# Value of thickness of a film with (11-20) faces giving a required ionisation energy for Al2GaAs3 (P3m1)

At which thickness of a film with (11-20) faces does the ionisation energy of Al2GaAs3 (P3m1) reach 5.525 eV, within 0.005 eV? Calculations with r2SCAN in GPAW 26.7.0 answer this. The available settings are limited to 4, 6, 8 and 10.1 Å.

The search starts at 6 Å, with a result of 5.540 eV.

The result lies above the target, and a single run gives no direction. The run at 4 Å gives 5.800 eV.

The change was in the wrong direction. A run at 10.1 Å yields 5.481 eV.

Between 6 Å and 10.1 Å the target is crossed. The run at 8 Å gives 5.528 eV.

The result is within the tolerance, and the search stops.